The aim is to find, among 10 crystals of space group R3m, one with an effective hole mass of 0.43 mₑ, within 0.02 mₑ. Candidates are calculated one after the other with rSCAN in VASP 6.6.1. The geometries had been relaxed with PBEsol before the present calculations.

The table lists the minimum direct gap of every candidate, taken from earlier calculations.

| candidate | minimum direct gap (eV) |
|---|---|
| Al3Ga4Sb7 | 0.7 |
| SiSn | 0.7 |
| Sr4GeTe4Se | 1.3 |
| HfTiPb2O6 | 3.1 |
| Al3Ga4N7 | 2.9 |
| Zn2SeS | 2.1 |
| Ba4GeTe4Se | 1.0 |
| MgZn4Se2S3 | 2.3 |
| Al3Ga4As7 | 1.3 |
| Zn3Cd2Te5 | 1.3 |

The choice of the next candidate follows a trend from earlier results for crystals of space group R3m: where the minimum direct gap is larger, the effective hole mass is mostly larger as well. Run 1: Al3Ga4Sb7, with an effective hole mass of 0.11 mₑ. The value is too low. The candidate Zn2SeS has a larger minimum direct gap, 2.1 eV, and its result is 0.33 mₑ. The last two results define a straight line that reaches the target at a minimum direct gap of about 2.7 eV. The next candidate, Al3Ga4N7 (2.9 eV), gives 0.72 mₑ. A straight line through the last two results puts the target at a minimum direct gap of about 2.3 eV. Of the remaining candidates, MgZn4Se2S3 comes nearest (2.3 eV) and gives 0.42 mₑ. The search ends with this crystal.